At which share of P replaced by As does the band gap of Cs4Sb3P3 (Cm) reach 0.64 eV, within 0.01 eV? This section answers the question with r2SCAN calculations in VASP. For the structure relaxation, PBE was used, which is not the method behind the values shown here. Calculations are available at 0, 33.3, 66.7 and 100 % and at no other settings.

We start at 33.3 %. This gives 0.67 eV. The value is above the target. With only one run, the direction is not yet known, so we try 0 % next, which gives 0.72 eV.

Following a straight line through the last two points, the target should lie near 53 %. So the next run is at 66.7 %, the closest setting, and gives 0.64 eV. Since this is close enough to 0.64 eV, the search is complete.